## Screening crystals of three elements by effective hole mass

Task: among 12 crystals of three elements, find one with an effective hole mass of 1.1 mₑ, within 0.1 mₑ. I compute one candidate at a time, using PBEsol in VASP. Each candidate's band gap, taken from earlier calculations, is shown below.

| candidate | structure | band gap (eV) |
|---|---|---|
| SrPH | R3m | 0.6 |
| Cd4Te3S | P-43m | 0.5 |
| LaScS3 | Pnma | 1.6 |
| Cd3Te3O10 | P2_1 | 2.1 |
| ScGaN2 | P2/m | 0.9 |
| SrMgO4 | P2_1/c | 2.6 |
| Sn2As2O7 | P2_1/c | 2.1 |
| Mg3Te2S | C2/m | 0.3 |
| La2MoO6 | P-31m | 1.7 |
| SrPb3S4 | Pm-3m | 0.3 |
| MgCd2Te3 | I-4m2 | 1.2 |
| ZnPbS2 | P6_3mc | 0.6 |

Among crystals of three elements, a larger band gap has mostly gone with a larger effective hole mass in earlier results. This guides my choice. Cd3Te3O10 comes first. It gives 2.6 mₑ. That is above the target. Next is ScGaN2, with a smaller band gap of 0.9 eV. Result: 0.5 mₑ. A linear estimate gives a band gap of about 1.2 eV. Among the remaining candidates, MgCd2Te3 is closest with 1.2 eV. It gives 0.2 mₑ. Against expectation, MgCd2Te3 ends up further from the target. Other things besides the band gap matter. I carry on. Since the value is too low, we look for a larger band gap. La2MoO6, at 1.7 eV, gives 1.1 mₑ. This crystal meets the target. Done after four runs.